The task was to set the share of As replaced by Sb so that In3As2P (Pmm2) had a lattice parameter a of 4.4342 Å, within 0.0100 Å. Calculations with r2SCAN in the unnamed code answered it. The available settings were 0, 25, 50, 75 and 100 %. No others could be used.

A first run at 100 % came out at 4.4782 Å. The first run sat at the edge of the available settings, and its value came out too high. That left one side to search. 75 % came next and gave 4.4280 Å.

This lay within the tolerance of the target, so we stopped. An interpolation between the runs placed exactly 4.4342 Å at about 78.1 %.